10 crystals of space group Fm-3m. Looking for a band gap of 3.118 eV (within 0.100 eV). One calculation per candidate, MS2 in VASP. Each candidate already has a calculated formation energy. The values are below.

```
candidate,formation energy (eV/atom)
Sr2NbAlO6,-3.1361
Na2NiF6,-2.1803
InCu6Sn,0.0018
Sr6SnPbO2,-1.5559
InAu6Sn,-0.0867
K2TaNbO6,-2.6653
Sr2VAlO6,-3.0320
Sr2TaAlO6,-3.2598
InPd6Sn,-0.5282
InAg6Sn,-0.0587
```

For crystals of space group Fm-3m, a higher formation energy mostly goes with a smaller band gap. That is from earlier results. We use it to pick the next candidate. Began with InCu6Sn, which gives 0.000 eV. This is below the target, so a crystal with a lower formation energy is next: K2TaNbO6, with −2.6653 eV/atom. It gives 1.924 eV. Under target, so lower formation energy next. Candidate Sr2TaAlO6, formation energy −3.2598 eV/atom. Result: 3.834 eV. Linear estimate: formation energy near −3.0369 eV/atom. Nearest remaining candidate is Sr2VAlO6, at −3.0320 eV/atom. Got 1.476 eV. From the last two results, a straight line points to a formation energy of about −3.1906 eV/atom. Ran Sr2NbAlO6 (−3.1361 eV/atom): 3.088 eV. Sr2NbAlO6: 3.088 eV. On target. Finished.